### Biaxial strain in the (001) plane as a means of adjusting the in-plane stress of AlPt3 (Cu3Au type)

Calculations with PET-OMat-S in UPET 0.3.1 were used to find the biaxial strain in the (001) plane at which AlPt3 (Cu3Au type) has an in-plane stress of -4.75 GPa, within 0.40 GPa. Runs can be performed at -1.6, -0.8, +0.8 and +1.6 %, and at no other setting.

We started at -0.8 % and obtained -2.15 GPa. So far the result is too high. It is known that more stretching needs more tensile stress. The search therefore moves to -1.6 %. There the value is -4.59 GPa. This meets the tolerance. In total, the search required two runs.